Sought: the strain along [0001] under uniaxial stress at which SiGe3 (P-6m2) has a transverse strain of −0.18 %, within 0.05 %. Calculated with PBEsol in GPAW 26.7.0. Runs are possible only at the following settings: -3, -1.5, +1.5 and +3 %.

First run at −3 %: 0.57 %.

So far the result is too high, and because a crystal that is stretched in one direction usually shrinks across it, the search moves to +1.5 %: −0.21 %.

That is close enough to the target, so the search stops here.